For TiAl (P4/mmm), the pressure is sought at which the lattice parameter a equals 2.8098 Å within a tolerance of 0.0050 Å. The calculations are done with PBE in CP2K 2026.2. The settings for which runs can be made are limited to 0, 3, 6 and 9 GPa. Values between or beyond these cannot be calculated.

The initial calculation at 0 GPa yields 2.8228 Å.

The result so far is too high, and since pressure usually shortens the lattice parameters, the setting 3 GPa is the appropriate next step. It gives 2.7990 Å. Neither 0 GPa nor 3 GPa gives a result within the tolerance, although the target of 2.8098 Å lies between them and they are neighbours among the available settings. The nearer one is 3 GPa, with 2.7990 Å. By linear interpolation, the target would be reached at about 1.6 GPa.